Which crystal has a maximum atomic spin moment of 4.25 μB, within 0.10 μB? There are 12 crystals that contain indium to choose from. We calculate the maximum atomic spin moment for one at a time, with PBE+U in VASP.

From earlier calculations, each candidate has a known volume per atom. The table gives them.

```
candidate     structure  volume per atom (Å³)
GdIn8TlSe6         I4/m                  29.6
Eu2In3Au           Cmcm                  28.3
Ca2Eu2In3Ge4       C2/m                  25.9
Sr2In2NiO6         Cmce                  14.9
Mn2In3TlO8          R3m                  14.0
InFeHg4O7      P6_3/mmc                  15.8
Sr5Mn2InO10      I4/mmm                  14.3
EuInPt             Pnma                  24.5
InFe6O8           Fm-3m                  14.6
Cs2In2Fe2O7       P-31m                  15.4
Eu5Zn5In          P-6m2                  27.4
Ca2GdIn2P4         Pnnm                  24.1
```

Among crystals that contain indium, a larger volume per atom mostly goes with a larger maximum atomic spin moment. This is known from earlier results, and it guides our choice. For EuInPt, the first candidate, we get 6.73 μB. We are too high. A crystal with a smaller volume per atom should help. InFeHg4O7 has 15.8 Å³ and gives 4.29 μB. This matches the target of 4.25 μB, so this crystal is the answer.